# Setting pressure to reach a chosen basal-plane lattice thermal conductivity at 300 K in MgCdSeS (P3m1)

This brief records a search for the pressure that brings the basal-plane lattice thermal conductivity at 300 K of MgCdSeS (P3m1) to 7.7 W/(m K), to within 0.3 W/(m K), using PBEsol as implemented in VASP 6.6.1. Calculations are available only at the following settings: 0, 1.5, 3 and 6 GPa.

The first run, at 6 GPa, gives 2.8 W/(m K). An extreme setting was used for the first run, and the resulting value fell short of the target. The remaining settings all lie on one side of it. Of these, 1.5 GPa came next and gave 7.8 W/(m K). With this result inside the tolerance, the search stops. An interpolation between the runs places the exact value of 7.7 W/(m K) at approximately 1.59 GPa.